The aim here is to find the share of Se replaced by Te at which Pb2SeS (R-3m) has a lattice parameter a of 7.4623 Å, to within 0.0100 Å, using PBEsol in VASP. We can run calculations at 0, 25, 50, 75 and 100 %, and at no other settings.

At 0 %, the starting point, the result is 7.3548 Å.

With the first run already at an end of the range and its value too low, there was just one direction left to go. Moving that way to 50 % gave 7.4565 Å. With the result inside the tolerance around the target of 7.4623 Å, the search is complete.